## Finding the right biaxial strain in the (0001) plane for the volume per atom of Zn4CdSeS4 (R3m)

This search looks for the biaxial strain in the (0001) plane that gives Zn4CdSeS4 (R3m) a volume per atom of 21.31 Å³, within 0.04 Å³. Each run is a calculation with Stillinger-Weber in LAMMPS. The calculations could be run only at -0.75, 0, +0.75 and +1.5 %.

The first run, at 0 %, gives 21.39 Å³. So far the value is too high. Physics tells us that stretching a crystal usually gives it more volume. That points the search toward -0.75 %. The run there gives 21.20 Å³. No setting hits the target. The results for -0.75 % and 0 %, two neighbouring settings, bracket 21.31 Å³. Both miss by more than the tolerance. The nearest is 0 %, which gives 21.39 Å³. Drawing a straight line between the two results puts the target at roughly -0.32 %.